The question was which of 16 crystals of space group R-3m had a volume per atom of 10.029 Å³, within 0.500 Å³. The volume per atom was calculated for one candidate at a time with optB88-vdW in SIESTA 5.4.2.

The following table gives the known mean atomic mass of each candidate.

| candidate | mean atomic mass (u) |
|---|---|
| InAg | 111.3 |
| CoRu | 80.0 |
| LiBiS2 | 70.0 |
| CoNi | 58.8 |
| NiCu | 61.1 |
| Hf3TiN4 | 79.9 |
| TaS2 | 81.7 |
| RhRu | 102.0 |
| Zr2FeNi3 | 69.1 |
| TiSe2 | 68.6 |
| VMoN2 | 43.7 |
| YAgF4 | 45.5 |
| IrRu | 146.6 |
| Zn | 65.4 |
| ZnGeN2 | 41.5 |
| Sn2SeS | 87.1 |

The search was guided by a trend seen earlier for crystals of space group R-3m: where the mean atomic mass was higher, the volume per atom was mostly larger as well.

The search began with InAg, which gave 21.746 Å³. Since the value exceeded the target, the next candidate was CoNi, with a lower mean atomic mass of 58.8 u. Its result was 10.797 Å³. The value lay above the target, so YAgF4, with a lower mean atomic mass (45.5 u), followed. It gave 14.990 Å³. The result for YAgF4 moved away from the target, against the rule of thumb, so the mean atomic mass was not all that counted. To bring the value down, ZnGeN2 was calculated next, its mean atomic mass being 41.5 u and thus lower. The result was 9.996 Å³. The search ended with ZnGeN2, whose result of 9.996 Å³ met the target of 10.029 Å³. In total, four runs were made.